**Finding the share of Zn replaced by Mg at which Zn5HgSe2S4 (Cm) reaches a target lattice parameter b**

The question is at which share of Zn replaced by Mg the lattice parameter b of Zn5HgSe2S4 (Cm) reaches 3.9386 Å, within 0.0100 Å. This can be answered with calculations using r2SCAN in the unnamed code. The set of settings is fixed at 0, 20, 60, 80 and 100 %, and runs outside that set are not possible.

The first calculation is at 80 % and yields 4.0663 Å. Too high so far. To see which way the value moves, a second run at 20 % is needed, and it gives 3.9428 Å. That falls within the tolerance around the target, which ends the search.